This search asks which of 11 crystals of space group R-3 that contain oxygen has a density of 8.63 g/cm³ to within 0.10 g/cm³. Candidates are calculated one by one with PBEsol, using VASP. We already know the mean atomic mass of all candidates. It is listed here.

\begin{tabular}{lr}
\hline
candidate & mean atomic mass (u) \\
\hline
SrCaC2O6 & 24.8 \\
Mg6WSO12 & 27.7 \\
MgTiB2O6 & 19.0 \\
Ba2Zr2V3O12 & 42.2 \\
LaPb2BiO6 & 85.8 \\
LaSn2BiO6 & 68.1 \\
MgZrB2O6 & 23.3 \\
MgHfB2O6 & 32.0 \\
TiCrO3 & 29.6 \\
CaLa2FeO6 & 47.0 \\
GaIn3O6 & 51.0 \\
\hline
\end{tabular}

The choice is guided by a trend seen in earlier results for crystals of space group R-3 that contain oxygen: a higher mean atomic mass mostly means a higher density.

1. The first candidate is SrCaC2O6, and its density comes out as 3.12 g/cm³.
2. Since the value is too low, we move to LaPb2BiO6, which has a higher mean atomic mass (85.8 u). The result is 8.68 g/cm³.

The search ends here, since this crystal is the one sought.